Screening crystals that contain cobalt for a particular volume per atom

Which of 10 crystals that contain cobalt has a volume per atom of 24.5 Å³, within 0.2 Å³? The volume per atom is calculated with PBEsol in VASP 6.6.1, one candidate at a time.

The table below gives the known mean atomic mass of every candidate.

| candidate | mean atomic mass (u) |
|---|---|
| Co2W2BP (Pmn2_1) | 87.89 |
| CoNi (P4/nmm) | 58.81 |
| Al4CoCu (P4/mmm) | 38.40 |
| Nb4Co4NiRu (P4/mmm) | 76.71 |
| Co2NiPtSi2Ge2 (Pmm2) | 71.63 |
| Co2NF (P-4m2) | 37.72 |
| LaCoPb2 (Cmcm) | 153.06 |
| NbCoRhRu (Pmmm) | 88.95 |
| CoCu3 (R-3m) | 62.39 |
| Co2NiPtSi2Ge2 (P4mm) | 71.63 |

For crystals that contain cobalt, earlier work suggests a general tendency: where the mean atomic mass is higher, the volume per atom is mostly larger as well. The search makes use of this.

Beginning with CoCu3, the volume per atom is found to be 11.1 Å³.

Too low, then. Moving to a higher mean atomic mass leads to LaCoPb2 (153.06 u), for which the calculation returns 24.5 Å³.

This crystal is therefore the one sought, and the search ends here.